What pressure puts the density of states near the Fermi level of SnBi2P2I2 (R3m) at 0.54 states/eV per atom? Within 0.01 states/eV per atom is good enough. We try settings one by one with PBE+D3(BJ) in VASP. The choices are 0, 1.5, 3 and 6 GPa. Those are the only settings we can run.

Start with 0 GPa. It comes out at 0.58 states/eV per atom. The first run used the extreme setting. Its value came out too high. That leaves one direction. We try 3 GPa and get 0.52 states/eV per atom. Put a straight line through those two points. The target sits at roughly 2.0 GPa. We run 1.5 GPa, the nearest setting, and get 0.55 states/eV per atom. That is close enough to 0.54 states/eV per atom. The search is done after three runs.